### Volume per atom of Ni6Cu2PdSn3 (P-3m1) as a function of pressure, and where it meets the target

The question here is at which pressure the volume per atom of Ni6Cu2PdSn3 (P-3m1) reaches 13.72 Å³, within 0.02 Å³. I answered it with PBE calculations in the unnamed code. Keep in mind that we can run it at 0, 1.5, 3, 4.5 and 6 GPa, and at no other setting.

I started at 3 GPa, which gave 13.46 Å³.

The value so far is too low. Since pressure lowers the volume per atom, the next setting belongs on the side that corrects this, so I tried 0 GPa, which gives 13.72 Å³. That meets the target within the tolerance, so there was no need to go further. In all, the search used two runs.